# Search for the biaxial strain in the (001) plane at which AlGa2As3 (Imm2) reaches a set minimum direct gap

Aim: the biaxial strain in the (001) plane that brings the minimum direct gap of AlGa2As3 (Imm2) to 0.747 eV, within 0.010 eV. Method: PBEsol in GPAW. My calculations are restricted to the settings -1.6, -0.8, 0, +0.8 and +1.6 %, so I cannot evaluate any value in between.

My first calculation is at 0 %, with a result of 0.860 eV. The value is above the target, and one run does not show the direction. A second run at +1.6 % gives 0.636 eV. The linear estimate from the last two runs is about +0.81 %. The closest setting is +0.8 %. It gives 0.750 eV. That meets the target of 0.747 eV within the tolerance, and the search ends after three runs.